The question is at which biaxial strain in the (0001) plane the c-axis Drude plasma energy of Re (hcp) reaches 9.01 eV, within 0.06 eV. Calculations with PBEsol in the unnamed code answer it. Runs are available only at -2.4, -1.2, 0, +1.2 and +2.4 %.

Run one is at 0 % and gives 8.84 eV. This is below the target. A second run at +2.4 % is needed to see the trend. It gives 8.22 eV. A straight line through the last two runs reaches the target at about -0.7 %. The nearest available setting is -1.2 %. It gives 9.15 eV. No available setting reaches 9.01 eV within the tolerance. The bracketing neighbours are -1.2 % and 0 %. The closest result is 9.15 eV, from -1.2 %. A straight line through both results crosses the target at roughly -0.7 %.

Each run described above appears in the table below. The order is the order of computation.

```json
[
  {"strain (%)": 0, "c-axis Drude plasma energy (eV)": 8.84},
  {"strain (%)": 2.4, "c-axis Drude plasma energy (eV)": 8.22},
  {"strain (%)": -1.2, "c-axis Drude plasma energy (eV)": 9.15}
]
```